The task is to find the biaxial strain in the (0001) plane at which the mean nearest-neighbour distance of ZnCdSn2O6 (R3) reaches 2.0834 Å, within 0.0006 Å. Calculations with SevenNet-0 in SevenNet 0.13.0 answer it. Settings are fixed in advance. They are -0.5, 0, +0.5 and +1 %, and runs are possible at these only.

The first run is at 0 %. It gives 2.0872 Å.

The value so far is too high. It is known that stretching a crystal usually moves its atoms apart. The next setting is therefore -0.5 %. It gives 2.0834 Å. The target is met. The search ends here, after two runs.